Which of the crystals of the NiAs type has the wanted lattice parameter a

The task: among 10 crystals of the NiAs type, find one with a lattice parameter a of 2.86 Å, within 0.04 Å. Each candidate is calculated in turn with RPBE in SIESTA 5.4.2.

For every candidate, the mean atomic mass is known in advance:

| candidate | mean atomic mass (u) |
|---|---|
| VN | 32 |
| NbN | 53 |
| NiSi | 43 |
| NbP | 62 |
| LiAu | 102 |
| ZrC | 52 |
| AlN | 20 |
| GaAs | 72 |
| SiC | 20 |
| HfN | 96 |

For crystals of the NiAs type, earlier results help. When the mean atomic mass is higher, the lattice parameter a is mostly larger as well. The choice follows this trend.

We start with NiSi. The result is 3.55 Å. The value is above the target. Next is AlN, with a lower mean atomic mass of 20 u. It gives 2.86 Å. This is within the tolerance. It is the crystal we were looking for.